We look for the strain along [1-100] under uniaxial stress that brings the volume per atom of BaO (NiAs type) to 20.88 Å³, within 0.01 Å³, using SevenNet-l3i5+D3(BJ) calculations in SevenNet. Only the settings -2.4, -1.6, -0.8 and 0 % are available for calculation.

A first calculation at 0 % yields 21.00 Å³.

So far the result is too high, and physics points the way: stretching a crystal usually gives it more volume. The search therefore tries -1.6 % and obtains 20.88 Å³. This one is within the tolerance, and the search finishes.